## Biaxial strain in the (001) plane as a control on the mean nearest-neighbour distance of Si3Sn2 (Cm)

Calculations with PBEsol in VASP are used to determine the biaxial strain in the (001) plane at which Si3Sn2 (Cm) has a mean nearest-neighbour distance of 2.4866 Å, to within 0.0020 Å. It should be kept in mind that the calculations were restricted to -2, -1, 0, +1 and +2 %.

Starting at 0 %, the result is 2.4749 Å. The current value is too low, and the physics offers a clear guide here: stretching a crystal usually moves its atoms apart. Following this, the search turns to +2 %, where the value is 2.4967 Å. From a linear estimate based on the last two runs, the target should lie near +1.1 %. A run at the nearest available setting, +1 %, gives 2.4863 Å. This meets the target of 2.4866 Å within the tolerance, which concludes the search after three runs.

All runs mentioned in this section appear in the table below, listed chronologically.

```
strain (%)  mean nearest-neighbour distance (Å)
0                                        2.4749
2                                        2.4967
1                                        2.4863
```